Among 14 crystals that contain sodium, I looked for one with an elastic constant C13 of 23 GPa to within 1 GPa. The calculations were done with PBE in Quantum ESPRESSO, one candidate at a time. From earlier calculations, the formation energy of each candidate is already known. Here they are:

| candidate | structure | formation energy (eV/atom) |
|---|---|---|
| Na2HCl | R-3m | -0.9799 |
| NaLaSbI | P4/mmm | -1.1779 |
| NaLiSc2Se4 | P4/mmm | -1.4296 |
| NaHF2 | R-3m | -2.2541 |
| NaLaO2 | I4_1/amd | -2.6614 |
| CsNaCl2 | R-3m | -1.8695 |
| NaLaPI | P4/mmm | -1.2415 |
| NaScF4 | R-3m | -3.5159 |
| NaYF4 | R-3m | -3.6565 |
| NaAu3Se2 | P-3m1 | -0.2974 |
| NaSbF4 | R-3m | -2.3982 |
| NaBiF4 | R-3m | -2.5189 |
| NaLiNb2O4 | P-3m1 | -2.2980 |
| NaLaBiI | P4/mmm | -1.0841 |

Among crystals that contain sodium, a higher formation energy has mostly gone with a lower elastic constant C13 in earlier results. That helped decide which candidate to try.

1. The first candidate was NaAu3Se2, with an elastic constant C13 of 11 GPa.
2. The result lies below the target. The next candidate was NaLaBiI, with a lower formation energy of -1.0841 eV/atom, and it gave 10 GPa.
3. The result for NaLaBiI did not follow the rule of thumb and moved away from the target. The formation energy is clearly not the only thing that matters, so I kept going. Since the result is below the target, I moved to a lower formation energy and took CsNaCl2 (-1.8695 eV/atom), which gave 12 GPa.
4. The value is too low, so the next choice was NaBiF4, whose formation energy is lower at -2.5189 eV/atom. It came out at 23 GPa.

That matches the target of 23 GPa within the tolerance, so this is the crystal I was looking for. It took four runs to find it.